The distance to the site's neighbours of KYS2 (R-3m) is to be brought to 2.899 Å (tolerance 0.001 Å) by varying the share of S replaced by As. Each run uses PBE in VASP. Available settings for the runs: 0, 7.14, 12.5 and 25 %. No other values can be run.

Initial setting 25 %. Result: 2.992 Å. The starting setting was the end of the available range, and its value was too high. The search can move in one direction only. Next: 7.14 %, giving 2.897 Å. The target lies between the results at 7.14 % and 25 %. Next run at 12.5 %, between them: 2.900 Å. That meets the target 2.899 Å within tolerance. Search stopped after three runs.